To identify a crystal with an elastic constant C11 of 169.7 GPa (tolerance 6.0 GPa) among 8 elemental crystals, PET-OMat-S calculations were run in UPET for one candidate at a time.

For each candidate, the mean nearest-neighbour distance was already available from earlier calculations and is listed here.

| candidate | mean nearest-neighbour distance (Å) |
|---|---|
| Sb (bcc) | 3.284 |
| W (bcc) | 2.759 |
| Zr (fcc) | 3.201 |
| Na (I4/mmm) | 3.634 |
| Sc (fcc) | 3.267 |
| Hf (P6/mmm) | 2.953 |
| Li (fcc) | 3.051 |
| Mg (R-3m) | 3.170 |

Earlier results for elemental crystals showed that those with a larger mean nearest-neighbour distance mostly had a lower elastic constant C11. This guided the choice of candidates.

1. The first candidate was Sc, for which the elastic constant C11 came out as 63.3 GPa.
2. The result was too low, so a crystal with a smaller mean nearest-neighbour distance was chosen next: Li, with a mean nearest-neighbour distance of 3.051 Å. It gave 18.4 GPa.
3. Contrary to the expected trend, Li gave a value further from the target, which showed that the mean nearest-neighbour distance was not the sole factor. The search was continued. Since the value fell short of the target, the next candidate had a smaller mean nearest-neighbour distance. This was W (2.759 Å), which gave 490.4 GPa.
4. The straight line through the previous two results reached the target at a mean nearest-neighbour distance of about 2.957 Å. Among those left, Hf was nearest, at 2.953 Å, and its result was 173.5 GPa.

This crystal was therefore the one sought, and the search ended.